Using PBEsol in ABINIT, we calculate the mean nearest-neighbour distance of ZnCdSeS (Pmc2_1) at several values of the strain along [010] under uniaxial stress until it reaches 2.4168 Å, within 0.0004 Å. Calculations are available only at -1.2, 0, +1.2 and +2.4 %, so the answer has to be chosen from among these settings.

The search opens with a run at -1.2 %, which gives 2.4134 Å.

We know that stretching a crystal usually moves its atoms apart. With the value so far too low, this tells us to continue with 0 %, and that run yields 2.4167 Å. With this result inside the tolerance, the search is finished.